### Adjustment of the biaxial strain in the (001) plane to reach a chosen electronic permittivity for SiGeO4 (Cmmm)

At what biaxial strain in the (001) plane does the electronic permittivity of SiGeO4 (Cmmm) reach 3.906, to within 0.005? This is answered with a series of LDA calculations in the unnamed code. The workflow supports runs at the following settings only: -1.5, 0, +1.5 and +3 %.

A first calculation at 0 % returns 3.842.

The result falls short of the target. To establish the direction, a further run is made at −1.5 %, returning 3.814.

Drawing a straight line through the two most recent points suggests about +3.4 %. The closest setting that can be used is +3 %, yielding 3.909.

As this falls within the tolerance, the search is complete after three runs.

The table below lists every run described above, in the order in which it was carried out.

| strain (%) | electronic relative permittivity |
|---|---|
| 0 | 3.842 |
| −1.5 | 3.814 |
| 3 | 3.909 |